# Strain along [11-20] under uniaxial stress as a route to a target density in BePbAs2 (R3m)

The strain along [11-20] under uniaxial stress is varied until the density of BePbAs2 (R3m) comes to 6.358 g/cm³, within 0.009 g/cm³. The runs use PBE in GPAW 26.7.0. Runs can only be done at -3.6, -2.4, -1.2 and 0 %.

The search starts at 0 %. The result is 6.300 g/cm³. The current result is too low, and stretching a crystal usually lowers its density. The search therefore continues with -1.2 %, which gives 6.342 g/cm³. The value moved toward the target without reaching it. The next run is further along, at -2.4 %, and gives 6.385 g/cm³. No available setting meets the target. The neighbouring settings -2.4 % and -1.2 % give results on either side of 6.358 g/cm³, but both miss the tolerance. Closest is -1.2 %, at 6.342 g/cm³. Linear interpolation puts the target at about -1.6 %.